At which share of Cu replaced by Fe does CoCu2 (I4/mmm) reach a lattice parameter c of 11.411 Å, within 0.030 Å? We settle this with SevenNet-l3i5 calculations done in SevenNet. The setup allows runs at 0, 5.56, 10 and 25 % only, and nothing in between.

The search begins at 25 %, with a result of 10.834 Å.

The first run already used the setting at the end of the range, and its value came out too low. Only settings on one side remain, so the next run used 5.56 %, which gave 11.274 Å.

Since the last step did not go far enough, the next setting is 0 %, further in the same direction, with a result of 11.417 Å.

That result falls inside the tolerance, and the search ends after three runs.